# Fermi velocity of FeN (zinc blende) as a function of biaxial strain in the (001) plane

The aim of this series of runs is to find the biaxial strain in the (001) plane at which the Fermi velocity of FeN (zinc blende) reaches 3.564 ×10⁵ m/s, within 0.010 ×10⁵ m/s. Each run is a PBE calculation in CP2K. The settings available for runs are 0, +0.5, +1 and +1.5 %, and each run uses exactly one of them.

The first run, at 0 %, gives 3.651 ×10⁵ m/s.
The search began at one end of the settings, where the result turned out too high. Only one direction was left open after that, and the following run, at +1 %, gave 3.595 ×10⁵ m/s.
Drawing a straight line through the two most recent results puts the target at about +1.55 %. The closest setting that can be used is +1.5 %, which gives 3.544 ×10⁵ m/s.
Although the target of 3.564 ×10⁵ m/s lies between the results of +1 % and +1.5 %, which are neighbours among the available settings, neither result is within the tolerance, so no setting was found. Of the two, +1.5 % is closer, at 3.544 ×10⁵ m/s, and a straight line through both results reaches the target near +1.30 %.